An ionisation energy of 4.723 eV, within 0.100 eV, is sought among 14 films with (11-20) faces, calculating the candidates one by one with HSE06@PBE in GPAW 26.7.0. Structural relaxation had been carried out separately, with PBEsol. Earlier calculations give the band gap of each candidate, as listed in the table below.

| candidate | crystal structure | film | band gap (eV) |
|---|---|---|---|
| SiC(11-20) | wurtzite | 6.2 Å, H-capped | 4.42 |
| Y2SO2(11-20) | P-3m1 | 3.8 Å | 3.86 |
| AlN(11-20) | wurtzite | 4.7 Å | 3.29 |
| Li3AgPCl(11-20) | R3m | 3.5 Å | 2.02 |
| Y2AlInN4(11-20) | P3m1 | 3.6 Å | 2.41 |
| SrMoSnO6(11-20) | P312 | 10.7 Å | 3.49 |
| AlGaIn2O6(11-20) | R-3 | 5.3 Å | 3.10 |
| BN(11-20) | wurtzite | 7.6 Å | 5.46 |
| Al2CS(11-20) | P3m1 | 8.6 Å | 2.20 |
| ZnSiN2(11-20) | P3m1 | 4.6 Å | 2.53 |
| GeSiC2(11-20) | R3m | 6.3 Å, H-capped | 3.50 |
| MgZn3O4(11-20) | P3m1 | 6.5 Å | 3.56 |
| K4TeSe(11-20) | R-3m | 5.6 Å | 2.53 |
| TlBiTe2(11-20) | R-3m | 9.0 Å | 1.01 |

Since earlier results for films with (11-20) faces mostly pair a larger band gap with a higher ionisation energy, the search is steered accordingly. The first candidate is GeSiC2(11-20), with an ionisation energy of 5.468 eV. Too high. Moving to a smaller band gap, the next candidate is AlGaIn2O6(11-20) (3.10 eV), which gives 7.625 eV. The rule of thumb fails for AlGaIn2O6(11-20), whose result moved away from the target, so more than the band gap is at work. The search goes on. Since the result is too high, TlBiTe2(11-20) is taken next, with its smaller band gap of 1.01 eV. It gives 4.683 eV. This crystal is therefore the one sought, found after three runs.